How the minimum direct gap of Zn4Te2SeS (P3m1) responds to thickness of a film with (11-20) faces

This search looks for the thickness of a film with (11-20) faces that brings the minimum direct gap of Zn4Te2SeS (P3m1) to 2.0 eV. A deviation of up to 0.1 eV is accepted. All runs use PBEsol in GPAW. Calculations could be carried out at 4.1, 6.1, 8.2 and 10.2 Å and at no other settings.

We begin at 4.1 Å. The result is 2.8 eV.

Since the first setting lies at one end of the range, a result that is too high leaves only one side open. The search moves to 8.2 Å. This run gives 2.0 eV. The result falls within the tolerance. In total, the search took two runs.